Which of 10 crystals of space group R3m that contain nitrogen has a longitudinal speed of sound of 5.46 km/s, within 0.10 km/s? To find out, the longitudinal speed of sound is calculated for one candidate at a time with PBEsol in VASP.

Each candidate's mean atomic mass, known beforehand, appears in the table that follows.

| candidate | mean atomic mass (u) |
|---|---|
| ZrSiGe4N8 | 37.28 |
| ScInN2 | 46.95 |
| AlBN2 | 16.45 |
| YInN2 | 57.94 |
| Al4PN3 | 22.62 |
| YScIn2N4 | 52.44 |
| InAlN2 | 42.45 |
| Al4P3N | 26.86 |
| ZnGeN2 | 41.51 |
| GaBN2 | 27.14 |

Since earlier results for crystals of space group R3m that contain nitrogen show that a higher mean atomic mass mostly goes with a lower longitudinal speed of sound, the mean atomic mass of each candidate serves as a guide in choosing which one to try.

1. The first candidate is Al4PN3, and its longitudinal speed of sound comes out as 8.82 km/s.
2. Because the last value is too high, the next candidate should have a higher mean atomic mass. ScInN2, at 46.95 u, is chosen and yields 6.21 km/s.
3. If the last two results are joined by a straight line, the target falls at a mean atomic mass of about 53.94 u. The nearest candidate still available is YScIn2N4, at 52.44 u, with a result of 6.89 km/s.
4. The result for YScIn2N4 moved away from the target, against the rule of thumb, so the mean atomic mass is clearly not all that counts. The search continues nonetheless. Being above the target, the result points toward a higher mean atomic mass, so we calculate YInN2 (57.94 u) and find 5.41 km/s.

This is within the tolerance around the target of 5.46 km/s, so the crystal sought has been found.